Calculations with vdW-DF-cx in SIESTA, done one candidate at a time, are used to find which of 13 crystals that contain tin has a mean nearest-neighbour distance of 2.671 Å within 0.040 Å.

The mean atomic mass of each candidate is already known:

```
candidate          structure  mean atomic mass (u)
HfCu2SnO4                 Cm                 61.04
HfAg2SnO4                 Cm                 72.12
Sn2TeSe               Pmn2_1                111.00
MgSnO2                  P3m1                 43.75
ZrTiSn2Se8              P2/m                 84.02
ZnSnN2                 P-6m2                 53.03
CsSnI3      cubic perovskite                126.46
GeSnSb4Te8              C2/m                121.37
CsSnCl3     cubic perovskite                 71.59
WSnSe2S2               P-6m2                 87.44
SnO2                fluorite                 50.24
Ge2Sn3C                   Cm                 85.57
Na2HfSnO4                 Cm                 50.90
```

In earlier results for crystals that contain tin, crystals whose mean atomic mass is higher mostly had a larger mean nearest-neighbour distance. The search follows this rule within the family.

1. A first calculation, for GeSnSb4Te8, yields 3.038 Å.
2. Since the result exceeds the target, WSnSe2S2 follows, its mean atomic mass being lower at 87.44 u. The result is 2.645 Å.

That value meets the target of 2.671 Å, so this crystal is the one looked for.